Problem: which of 14 crystals of space group Pm has a band gap of 3.158 eV within 0.100 eV? The band gap is calculated one candidate at a time with LAK in VASP 6.6.1. The atomic positions and cell shapes come from an earlier relaxation with PBEsol.

Values of mean atomic mass, already known for all candidates, are as follows.

| candidate | mean atomic mass (u) |
|---|---|
| HfSi2GeO8 | 36.3 |
| ZrPt3Si3Ge | 104.2 |
| PdPt3Si2Ge2 | 111.6 |
| Sn2TeSeS2 | 84.7 |
| InBAsP | 57.9 |
| MgZn5Se3S3 | 57.0 |
| Si5GeN8 | 23.2 |
| YAl4Ga3N8 | 32.4 |
| MgCd5Se3S3 | 76.6 |
| Si5GeSnC5 | 32.7 |
| MgCd3Te2Se2 | 96.8 |
| MgHg5Se3S3 | 113.4 |
| Hf2GeN4 | 69.4 |
| TaNbO5 | 50.6 |

The choice is guided by earlier results for crystals of space group Pm, in which a higher mean atomic mass was mostly accompanied by a smaller band gap.

1. TaNbO5 is calculated first. Its band gap is 2.342 eV.
2. The value is below the target, which calls for a lower mean atomic mass. Si5GeSnC5, at 32.7 u, gives 0.000 eV.
3. The result for Si5GeSnC5 runs counter to the expected trend and moves away from the target, which shows that more than the mean atomic mass is involved. Further candidates are calculated. Since the value lies below the target, Si5GeN8 is chosen for its lower mean atomic mass of 23.2 u. It yields 5.019 eV.
4. A straight line through the last two results puts the target at a mean atomic mass of about 26.7 u. Of the crystals left, YAl4Ga3N8 comes nearest, with 32.4 u, and gives 3.191 eV.

With this result the crystal matches the target of 3.158 eV within the tolerance, and the search stops.